## Picking a crystal by maximum zone-centre phonon frequency without LO shift from among crystals that contain rubidium

We have 10 crystals that contain rubidium, and we want the one whose maximum zone-centre phonon frequency without LO shift comes to 234 cm⁻¹, give or take 20 cm⁻¹. Each candidate gets its own PBE calculation in Quantum ESPRESSO 7.5.

The mean atomic mass is known for each crystal on the list:

| candidate | mean atomic mass (u) |
|---|---|
| RbTaO3 (Amm2) | 63 |
| RbMgScN2 (P-4m2) | 37 |
| RbKHgO2 (I4mm) | 71 |
| CsRbICl (R3m) | 95 |
| RbScCdN2 (P-4m2) | 54 |
| RbKCl2 (P4/mmm) | 49 |
| Rb2IBr (P4/mmm) | 94 |
| RbSnIBr2 (P4/mmm) | 98 |
| RbCaIBr2 (Pmma) | 82 |
| RbNaF2 (R-3m) | 37 |

We can use a trend from earlier results: among crystals that contain rubidium, when the mean atomic mass goes up, the maximum zone-centre phonon frequency without LO shift mostly goes down. So when the maximum zone-centre phonon frequency without LO shift should be lower, we pick a candidate whose mean atomic mass is higher. We start with CsRbICl, and its maximum zone-centre phonon frequency without LO shift comes out as 100 cm⁻¹. This is below the target. The next crystal is RbCaIBr2, whose mean atomic mass of 82 u is lower. It gives 193 cm⁻¹. If we draw a straight line through the last two points, the target sits near a mean atomic mass of 76 u. The nearest remaining candidate is RbKHgO2, at 71 u, which gives 593 cm⁻¹. After three runs, the picture is this. Based on our results and the rule behind the search, the wanted crystal should have a mean atomic mass between 71 u and 82 u. When we check the untried candidates, not one of them has a mean atomic mass in that interval. So we close the search without finding it. For reference, the closest value we saw was RbCaIBr2's, 193 cm⁻¹.